Looking through crystals that contain lithium for a target minimum direct gap

The question was which of 15 crystals that contain lithium comes to a minimum direct gap of 3.328 eV, within 0.200 eV. I calculated the minimum direct gap one candidate at a time with LDA in Quantum ESPRESSO. From earlier calculations, the volume per atom of each candidate is already known, as the table below shows.

\begin{tabular}{lrr}
\hline
candidate & structure & volume per atom (Å³) \\
\hline
Li2SiN2 & I4/mmm & 13.0 \\
Li2BiCl5 & I4/m & 22.7 \\
LiCl & CsCl type & 16.0 \\
NaLiTaNbO6 & R3 & 10.9 \\
Li3Sb & P6\_3/mmc & 18.3 \\
LiSbTe2 & R-3m & 26.5 \\
CsLiO & P6\_3/mmc & 16.1 \\
LiAlO2 & R-3m & 7.8 \\
NaLiO & P6\_3/mmc & 9.9 \\
Li2NbBiO6 & R3 & 11.3 \\
Li8TiO6 & P6\_3cm & 9.0 \\
LiF & wurtzite & 9.2 \\
LiInTe2 & I-42d & 30.9 \\
LiZnP & half-Heusler & 14.6 \\
Li5InTeN2 & P4/mmm & 15.6 \\
\hline
\end{tabular}

Among crystals that contain lithium, a larger volume per atom has mostly gone with a smaller minimum direct gap in earlier results, which helped decide which candidate to try.

The first candidate was Li3Sb, with a minimum direct gap of 1.921 eV.

This was too low, which called for a smaller volume per atom. I chose LiZnP at 14.6 Å³, and the result was 1.761 eV.

LiZnP did not behave as the rule of thumb suggested and moved the result away from the target. Evidently the volume per atom is not the whole story, and I kept going. Being too low, the result pointed to a crystal with a smaller volume per atom. That was NaLiO, at 9.9 Å³, with a result of 3.385 eV.

That makes this crystal the one being looked for, and the search stops here.